The task is to find a crystal with a density of 6.291 g/cm³, within 0.400 g/cm³, among 9 crystals of three elements. The density of each candidate is computed separately with PBEsol in SIESTA. For all candidates, the mean atomic mass is available beforehand:

```json
[
  {"candidate": "NbV2Al (Ama2)", "mean atomic mass (u)": 55},
  {"candidate": "ScAuSn (half-Heusler)", "mean atomic mass (u)": 120},
  {"candidate": "ScInO3 (C2/m)", "mean atomic mass (u)": 42},
  {"candidate": "Hf3MoN2 (Amm2)", "mean atomic mass (u)": 110},
  {"candidate": "TaVW2 (Pmmm)", "mean atomic mass (u)": 150},
  {"candidate": "Al7GaN8 (Pmm2)", "mean atomic mass (u)": 23},
  {"candidate": "AlGa2N3 (P6_3mc)", "mean atomic mass (u)": 35},
  {"candidate": "Zr3HfSi4 (Pmm2)", "mean atomic mass (u)": 71},
  {"candidate": "Si14GePb (P-42m)", "mean atomic mass (u)": 42}
]
```

For crystals of three elements, earlier results indicate that the density is mostly higher where the mean atomic mass is higher. The choice of candidates follows this trend.

The first candidate is ScAuSn. Its density comes out as 9.000 g/cm³.

This result is too high. A crystal with a lower mean atomic mass is tried next. That is Hf3MoN2, with a mean atomic mass of 110 u. It gives 12.795 g/cm³.

Hf3MoN2 does not follow the expected trend, and its result lies further from the target. Factors other than the mean atomic mass play a part. We continue. Since the result is above the target, the next candidate was Si14GePb, with a lower mean atomic mass of 42 u. This gave 3.267 g/cm³.

The line through the two most recent results reaches the target near a mean atomic mass of 64 u. We take Zr3HfSi4 (71 u) and obtain 6.652 g/cm³.

The result meets the target of 6.291 g/cm³, so this is the crystal that was looked for.